The minimum direct gap of MgZnSeS (P3m1) should come to 1.719 eV, within 0.005 eV. The strain along [0001] under uniaxial stress that achieves this is sought with PBEsol+SOC in GPAW 26.7.0. Structures come from an earlier relaxation with PBEsol. Runs are possible only at -0.8, 0, +0.8 and +1.6 %.

Run one: -0.8 %, giving 1.754 eV. Already at an end of the range, the first run gave a value that is too high. That leaves settings on one side only. Next is 0 %, which gives 1.722 eV. That is within the tolerance of the target, so the search ends.